Choice of thickness of a film with (100) faces for a target band gap in RbLiS (P4/nmm)

Problem: at which thickness of a film with (100) faces does the band gap of RbLiS (P4/nmm) reach 2.93 eV, within 0.01 eV? Calculations with HSE06@PBE in GPAW 26.7.0 answer this. The structures used here are those relaxed with PBEsol. Runs can be carried out at 6.5, 8.7, 10.9 and 13.1 Å and at no other setting.

Starting at 10.9 Å gives 3.19 eV.
Too high, direction unknown. Second run at 13.1 Å: 3.21 eV.
The value moved away from the target. Turning to the other side, to 6.5 Å, gives 2.93 eV.
This meets the target 2.93 eV within the tolerance. The search ends, having taken three runs.